# Finding the share of Al replaced by Ga that gives AlInO3 (R32) a chosen volume per atom

This section searches for the share of Al replaced by Ga that brings the volume per atom of AlInO3 (R32) to 11.40 Å³, to within 0.04 Å³, using MACE-MPA-0 calculations in MACE 0.3.16. For this question the available settings are 0, 25, 50, 75 and 100 %. No other values can be computed.

The first run, at 100 %, gives 11.55 Å³. The search began at the edge of the available settings, where the result came out too high. This leaves one direction open, and the run with 50 % gives 11.18 Å³. Drawing a straight line through the two latest points puts the target at roughly 80 %. At 75 %, the nearest available setting, the result is 11.37 Å³. This meets the target of 11.40 Å³ within the tolerance, and no further runs are needed.